Using rev-vdW-DF2 in Quantum ESPRESSO, we calculated the electron affinity of one candidate at a time, looking among 13 sheets that contain selenium for a value of 4.7 eV within 0.1 eV.

The table below lists the band gap of each candidate, taken from earlier calculations.

```
candidate                           form  band gap (eV)
ZrSe2                       single layer          0.438
Sn3Se2S4                        2 layers          0.760
W2SeS3                          4 layers          1.000
Ge2Bi2Se5                   single layer          0.719
AgBiP2Se6                       2 layers          1.266
ZrHf2Se6                        2 layers          0.405
CdPSe3                          2 layers          1.154
MoSe2      turned 180°, Se over a hollow          1.269
ZrHfSe3S                    single layer          0.499
Bi2Se3                          3 layers          0.399
Sn2SeS3                     single layer          0.950
WMoTe2Se2                   single layer          1.273
GeSnSe2                         4 layers          0.674
```

Earlier data on sheets that contain selenium showed a larger band gap mostly paired with a smaller electron affinity. The next candidate was chosen with this in mind. We began with Ge2Bi2Se5 and obtained 5.0 eV. Being too high, the result led to the choice of Sn2SeS3, a crystal with a larger band gap of 0.950 eV, which yielded 5.5 eV. The calculation for Sn2SeS3 moved the result away from the target. The rule of thumb had not held here, so band gap could not be the whole story, and we went on. Since the last result was too high, a candidate with a larger band gap was taken. For WMoTe2Se2 (1.273 eV), 3.8 eV was obtained. From the last two results, a linear estimate gave a band gap of about 1.102 eV. Of those not yet calculated, CdPSe3 was nearest at 1.154 eV. It gave 4.7 eV. At 4.7 eV, the result for CdPSe3 met the target, and four runs had been needed in all.